## Matching a target elastic constant C11 among crystals of space group Pm-3m

Among 11 crystals of space group Pm-3m, one with an elastic constant C11 of 41.8 GPa, within 9.0 GPa, was sought. Candidates were calculated one after another with CHGNet 0.3.0, using the chgnet package. The following table lists the mean nearest-neighbour distance of every candidate, as obtained in earlier calculations.

```
candidate  mean nearest-neighbour distance (Å)
Mg3CuO4                                 2.1245
S                                       2.5626
Te                                      3.1933
Sr3BiN                                  2.8441
HfRh3B                                  2.2349
Mg3ZnO4                                 2.1382
Mg3NiO4                                 2.1194
CeRh3B                                  2.2973
Sr3BiAs                                 3.1546
LaRh3B                                  2.3227
Sr3BiP                                  3.1209
```

For crystals of space group Pm-3m, earlier results indicated that the elastic constant C11 was mostly lower where the mean nearest-neighbour distance was larger. This rule guided the search. For the first candidate, LaRh3B, the result was 210.0 GPa. To bring the value down, Sr3BiP was calculated next, its mean nearest-neighbour distance being 3.1209 Å and thus larger. The result was 60.8 GPa. The value lay above the target, so Te, with a larger mean nearest-neighbour distance (3.1933 Å), followed. It gave 44.3 GPa. This was the crystal sought, and the search ended after three runs.